We sought the pressure at which Lu2Si2O7 (C2/m) had a density of 6.58 g/cm³, within 0.03 g/cm³, and answered the question with PBEsol in the unnamed plane-wave code. Calculations could be performed at 0, 4, 8, 12 and 16 GPa, and at these settings alone.

The value obtained in the first run, at 0 GPa, was 6.26 g/cm³. Because pressure raises the density, and the value up to this point was too low, 8 GPa was taken as the next setting. It yielded 6.58 g/cm³. Since the value was within the tolerance, the search concluded, having required two runs in all.